Let's search 11 crystals of two elements for one whose volume per atom comes to 30.3 Å³, within 0.7 Å³, calculating one candidate at a time with PBE in VASP 6.6.1.

For every candidate, we already know the mean atomic mass, listed here:

```
candidate   structure  mean atomic mass (u)
Bi4O           I4/mmm                 170.4
Bi5O2          I4/mmm                 153.8
CdTe3           Im-3m                 123.8
Sb5O            F-43m                 104.1
Zr2C3            R-3c                  43.7
BePt3      Cu3Au type                 148.6
Cu5Mo           P-3m1                  68.9
Ge2F3           Pm-3m                  40.5
PtF2         I4_1/amd                  77.7
Si3P       Cu3Au type                  28.8
Li3O             Fdd2                   9.2
```

Here is what guides the choice: among crystals of two elements, a higher mean atomic mass mostly goes with a larger volume per atom, going by earlier results.

Starting with Sb5O, we get a volume per atom of 26.6 Å³.

Below the target. Next is CdTe3, whose mean atomic mass is higher at 123.8 u, giving 30.7 Å³.

So the search is over, since this crystal is the one being looked for.